# Searching crystals that contain nitrogen for a given shear modulus

For 9 crystals that contain nitrogen I look for a shear modulus of 32.88 GPa, allowing 3.00 GPa. The shear modulus is calculated in MACE 0.3.16 with MACE-MPA-0, one candidate after another. From earlier calculations, the candidates have the formation energies shown here.

\begin{tabular}{lr}
\hline
candidate & formation energy (eV/atom) \\
\hline
YN (rock salt) & -1.75 \\
Zr7HfN8 (C2/m) & -1.76 \\
Ga6As4PN (Pm) & -0.28 \\
Nb4CN3 (Cm) & -0.82 \\
Ti2NbN3 (C2/m) & -1.52 \\
GaBPN (P3m1) & -0.31 \\
NbAlN (P31m) & -0.65 \\
TiPbN2 (R-3m) & -0.41 \\
Hf5NbN6 (P-3m1) & -1.69 \\
\hline
\end{tabular}

In earlier results for crystals that contain nitrogen, crystals with a higher formation energy mostly had a lower shear modulus. I rely on this when picking the next candidate.

For Hf5NbN6, the first candidate, the result is 123.81 GPa. The value exceeds the target. Next comes Ga6As4PN, with a higher formation energy of -0.28 eV/atom, and it gives 33.87 GPa. This crystal fits 32.88 GPa, and it ends the search after two runs.